# Band gap of Ga2O3 (corundum) as a function of uniaxial strain along z

The search determines the uniaxial strain along z at which the band gap of Ga2O3 (corundum) reaches 2.39 eV to within 0.02 eV, using PBEsol calculations in the unnamed code. The computed data cover only the settings 0, +0.75, +1.5, +2.25 and +3 %.

At 0 % the result is 2.70 eV. Since the result at the extreme setting was already too high, the search continues on the one remaining side with +0.75 %, which gives 2.63 eV. A linear estimate places the target at about +3.32 %. The run at the nearest setting, +3 %, yields 2.40 eV. The result matches the target of 2.39 eV within the tolerance, so the search ends after three runs.

The following table lists all runs in chronological order.

| strain (%) | band gap (eV) |
|---|---|
| 0 | 2.70 |
| 0.75 | 2.63 |
| 3 | 2.40 |